At which biaxial strain in the (001) plane does the band gap of Ge2Sn2Te3Se (Pm) reach 0.635 eV, within 0.020 eV? Calculations with G0W0@PBE in VASP 6.6.1 answer this. Before these calculations, all structures had been relaxed with r2SCAN+rVV10. Runs are available only at -0.5, 0, +0.5 and +1 %.

The run at −0.5 % comes first and gives 0.423 eV. With the extreme setting, the first result was too low. The search therefore continued on the one remaining side with 0 %, which gave 0.532 eV. A straight line through the last two runs reaches the target at about +0.47 %. The nearest available setting, +0.5 %, gives 0.628 eV. This lies within the tolerance of the target, so the search ends.